Adjustment of biaxial strain in the (100) plane to reach the required volume per atom of Ta2NbPN2 (Pm)

This memo records a search for the biaxial strain in the (100) plane at which Ta2NbPN2 (Pm) has a volume per atom of 13.079 Å³, within 0.030 Å³, using PBEsol in VASP. Runs are available only at the following settings: -3, -2, -1 and 0 %.

Starting at -2 %, the calculation gives 12.854 Å³. Status: too low. Because stretching a crystal usually gives it more volume, the search moves to -1 %, which yields 12.991 Å³. From a straight line through the two latest results, the target falls at roughly -0.4 %. The closest available setting is 0 %. It yields 13.130 Å³. The results for the adjacent settings -1 % and 0 % enclose 13.079 Å³, yet each lies outside the tolerance. The closest result belongs to 0 % and amounts to 13.130 Å³. Joining the two results by a straight line gives an estimate of about -0.4 % for the target.